### Finding a crystal with a given bulk modulus among crystals of space group P-3m1

The task was to identify, among 13 crystals of space group P-3m1, a crystal with a bulk modulus of 57 GPa ± 10 GPa. I calculated candidates one by one using PBEsol in the unnamed plane-wave code. I start from the mean nearest-neighbour distance of the candidates, which earlier calculations have already determined. The values are listed below.

| candidate | mean nearest-neighbour distance (Å) |
|---|---|
| Co2RuSi6 | 2.29 |
| In3Ir2 | 2.72 |
| SrCaO2 | 2.46 |
| LaIn2N3 | 2.41 |
| Rb2PdC2 | 2.15 |
| BaCaLi2Bi2 | 3.03 |
| Nb3Mo3C2N4 | 2.19 |
| BaCd2As2 | 2.83 |
| Ca2MgO3 | 2.28 |
| Nb2N3 | 1.85 |
| Ce2ZrSe6 | 2.81 |
| AuRhSn2 | 2.70 |
| Mg3P2 | 2.58 |

Earlier results for crystals of space group P-3m1 link the two properties: a larger mean nearest-neighbour distance mostly means a lower bulk modulus. I pick the candidate accordingly.

I began with Ca2MgO3, whose bulk modulus I calculated as 125 GPa.

To bring the value down, I picked SrCaO2, with a larger mean nearest-neighbour distance (2.46 Å), and got 99 GPa.

The two latest results, joined by a straight line, point to a mean nearest-neighbour distance of roughly 2.75 Å. I chose In3Ir2, whose mean nearest-neighbour distance of 2.72 Å is closest, and got 151 GPa.

Contrary to the rule of thumb, In3Ir2 lies further from the target. The mean nearest-neighbour distance is evidently not all that counts, and I went on with further candidates. To bring the value down, I picked BaCaLi2Bi2, with a larger mean nearest-neighbour distance (3.03 Å), and got 33 GPa.

By a linear estimate from the last two results, the target corresponds to a mean nearest-neighbour distance near 2.97 Å. The closest candidate left is BaCd2As2, at 2.83 Å. It gave 52 GPa.

That matches the target of 57 GPa within the tolerance, so this is the crystal I was after.